The aim is to find, among 11 crystals of space group Pm, one with a density of 8.38 g/cm³ ± 0.20 g/cm³. Candidates are calculated one by one with PBE in CP2K.

The mean atomic mass of each candidate is already known. It is listed below.

| candidate | mean atomic mass (u) |
|---|---|
| LaLuY2N3F3 | 59.1 |
| Co2Ni2Si3Ge | 49.0 |
| Si2GeN4 | 26.4 |
| Ti3MoSi3Ge | 49.6 |
| Zr4HfTi3Si8 | 57.0 |
| MgZnCd2TeS3 | 67.3 |
| Zn8Te3Se2S3 | 72.5 |
| Pt3IrGe4 | 133.5 |
| ScBiSb2Te4Se2 | 116.6 |
| HfTaPd2Si4 | 85.6 |
| NiPd2RuGe4 | 82.9 |

Among crystals of space group Pm, earlier results link a higher mean atomic mass to a higher density in most cases. We use this to choose.

First candidate: MgZnCd2TeS3. Result: 4.26 g/cm³.

The result falls short of the target. We move to Pt3IrGe4, with a higher mean atomic mass of 133.5 u, and get 13.29 g/cm³.

A linear estimate from the last two results gives a mean atomic mass of about 97.5 u. The closest remaining candidate is HfTaPd2Si4 (85.6 u), which gives 8.83 g/cm³.

The linear estimate for the mean atomic mass is about 80.8 u. NiPd2RuGe4 comes closest among the remaining candidates, at 82.9 u. Result: 8.78 g/cm³.

The value is above the target, so we pick a lower mean atomic mass. Zn8Te3Se2S3 has 72.5 u and gives 4.90 g/cm³.

The search ends without a match. Based on the results so far and the search rule, the wanted crystal should have a mean atomic mass between 72.5 u and 82.9 u. No untried candidate falls in that range. The closest result was for NiPd2RuGe4, at 8.78 g/cm³.